The aim is to find the pressure at which Zr3Ti5Si8 (Pmm2) has a volume per atom of 15.777 Å³, to within 0.040 Å³. Calculations were carried out with r2SCAN in VASP 6.6.1. The setting may take the values 0, 2, 4 and 6 GPa and no others.

The value obtained at 0 GPa, the starting point, is 16.031 Å³. The result up to this point is too high. Given that pressure lowers the volume per atom, the setting 4 GPa is taken next, and it gives 15.536 Å³. A straight line through the last two runs reaches the target at about 2.1 GPa. The nearest available setting, 2 GPa, gives 15.774 Å³. This result is close enough to the target, within the stated tolerance, and the search ends at this point.